Calculations with PBEsol in GPAW serve to find the pressure at which the volume per atom of TiSiC2 (R3m) equals 11.28 Å³ within 0.03 Å³. Runs could be performed at 0, 3, 6 and 12 GPa and at no other settings.

The initial run at 0 GPa yields 11.63 Å³. Since pressure lowers the volume per atom and the present value is too high, 3 GPa is the natural next setting. It yields 11.45 Å³. Drawn through the last two runs, a straight line meets the target at about 5.8 GPa. The next run is at 6 GPa, the nearest setting, and gives 11.29 Å³. This falls within the tolerance, which concludes the search.